## How to search crystals of four elements for a target minimum direct gap

Among 15 crystals of four elements, we look for one whose minimum direct gap comes to 1.085 eV, allowing 0.200 eV either way. We calculate the minimum direct gap with TASK in GPAW, one crystal at a time. Before these calculations, the crystal structures had been relaxed with r2SCAN.

For each candidate, the mean atomic mass is already available. The table below lists it.

\begin{tabular}{lrr}
\hline
candidate & structure & mean atomic mass (u) \\
\hline
Ba3ZrSn2O9 & P-3m1 & 59.0 \\
Ca2Mg4Bi3P & P3m1 & 83.5 \\
SnPb5TeSe5 & P3m1 & 139.8 \\
LaLuAl2O6 & P4/mmm & 46.4 \\
HfSi2SnO8 & Imm2 & 40.1 \\
LiGaSiSe4 & I-4 & 60.1 \\
Ba2ZrTiO6 & Fm-3m & 51.0 \\
LiMg2InS4 & I-42m & 37.3 \\
LaScAl2O6 & P-3m1 & 33.4 \\
NbAlSi2O8 & I-4m2 & 25.3 \\
YNbSi2O8 & I-4m2 & 30.5 \\
LaYAl2O6 & P4/mmm & 37.8 \\
Zn2BeTeSe2 & P3m1 & 70.9 \\
HfTiSn2S8 & C2/m & 60.0 \\
Ba3HfSn2O9 & P-3m1 & 64.8 \\
\hline
\end{tabular}

Among crystals of four elements, a higher mean atomic mass mostly goes together with a smaller minimum direct gap, as earlier results show. This gives us a useful hint for choosing the next candidate.

Our first choice is HfSi2SnO8, and the calculation gives 4.801 eV.

The result is above the target. Moving to a higher mean atomic mass leads to SnPb5TeSe5, whose mean atomic mass is 139.8 u. The calculation gives 1.131 eV.

That is within the tolerance, which means we have found the crystal we wanted.